Which of 11 crystals that contain antimony has a density of 5.003 g/cm³, to within 0.200 g/cm³? To answer this, candidates are calculated one after another with PBEsol, using Quantum ESPRESSO. The search can draw on the mean atomic mass, which is known for each candidate and listed below.

```
candidate	mean atomic mass (u)
LaSb5O12 (R-3m)	52.2
Mg3Sb2P4 (P-43m)	48.9
GaIn3SbN3 (Pm)	72.2
TiSb (NiAs type)	84.8
Au6SbAsO8 (P23)	94.2
Cu3Sn2Sb2 (Cm)	95.9
AuSbTeSe (R3m)	131.3
Ga4Sb3P (Pmm2)	84.4
B7Sb2As2P3 (R3m)	40.1
KCdSb (P4/nmm)	91.1
In4SbAs2P (Pmm2)	95.2
```

Earlier results for crystals that contain antimony show that those with a higher mean atomic mass mostly have a higher density, and this guides the choice of candidates.

The search started from GaIn3SbN3, for which the calculated density is 6.355 g/cm³. The result lies above the target. Accordingly, LaSb5O12 was selected, whose mean atomic mass of 52.2 u is lower. Its calculation yielded 6.115 g/cm³. The last result is too high, so a crystal with a lower mean atomic mass was taken next: B7Sb2As2P3, with a mean atomic mass of 40.1 u. It gave 4.803 g/cm³. As this agrees with the target of 5.003 g/cm³, the crystal in question is the one sought, found after three runs.